MgZnSiGeO6 (R3): setting the minimum direct gap by varying the biaxial strain in the (0001) plane

The aim is to find the biaxial strain in the (0001) plane that brings the minimum direct gap of MgZnSiGeO6 (R3) to 2.9 eV, with a tolerance of 0.1 eV. Runs were done with PBEsol in SIESTA. All structures were relaxed with PBE before these calculations were carried out. The available settings are limited to -3, -1.5, 0, +1.5 and +3 %.

The first run, at +1.5 %, gives 3.2 eV.

As the result is too high and the direction is not yet clear from one point, 0 % was tried as well. This gives 3.4 eV.

From a straight line through the two most recent results, the target should be met near +3.8 %. The run was made at +3 %, the nearest possible setting, giving 2.9 eV.

That lies within the tolerance, and no further runs were needed.